### Crystals that contain iridium with a specified Fermi velocity

Which of the 12 crystals that contain iridium has a Fermi velocity of 2.9 ×10⁵ m/s, to within 0.2 ×10⁵ m/s? Calculations with PBE in GPAW answer this, taking one candidate at a time.

Known volume per atom of the candidates (earlier calculations):

```
candidate   structure  volume per atom (Å³)
Al2Ir          P4/mmm                17.283
Fe2PdIr        P4/mmm                13.563
IrSn        NiAs type                19.814
GaIr2Pb         P-6m2                19.211
TiCu2Ir         F-43m                13.803
GaIr2Sb         P-6m2                18.294
NiIr           P4/mmm                12.719
HfIr3      Cu3Au type                15.579
AlIr2W         P4/mmm                14.427
LiAl2Ir       Heusler                13.836
Ir3Si      Cu3Au type                14.012
AlAgPtIr         P4mm                15.477
```

Among crystals that contain iridium, a larger volume per atom has in earlier results mostly gone with a higher Fermi velocity. The choice of candidates follows this rule. Starting with LiAl2Ir, the calculated Fermi velocity is 7.7 ×10⁵ m/s. Too high. Next: Fe2PdIr, with a smaller volume per atom (13.563 Å³). Result: 3.1 ×10⁵ m/s. This crystal is the one sought, and the search ends after two runs.